Which of 12 crystals of space group R3 that contain antimony has a formation energy of 0.222 eV/atom, within 0.020 eV/atom? I calculate the formation energy with PET-OMAD-S in UPET, one candidate at a time.

The table gives the volume per atom of each candidate, taken from earlier calculations.

| candidate | volume per atom (Å³) |
|---|---|
| Ga6SbAs4P | 23.1 |
| AlGa7Sb2As6 | 22.1 |
| SrGaSb | 29.9 |
| SrSnSb | 34.5 |
| Ga7Sb3P4 | 23.2 |
| Ag6SbPS6 | 20.7 |
| Hf6W6BiSb3 | 18.5 |
| InAu4Sb | 19.6 |
| SrSiSb | 29.2 |
| In6SbAs4P | 28.7 |
| Hf6W6Bi3Sb | 18.9 |
| Ga7Sb3AsP3 | 23.7 |

The choice follows what earlier results show for crystals of space group R3 that contain antimony, namely that the formation energy tends to fall as the volume per atom rises.

1. I start with AlGa7Sb2As6, which gives −0.156 eV/atom.
2. That is too low, so I take a crystal with a smaller volume per atom next: Hf6W6Bi3Sb, whose volume per atom is 18.9 Å³. It gives 0.226 eV/atom.

This is the crystal I was looking for, so the search ends here.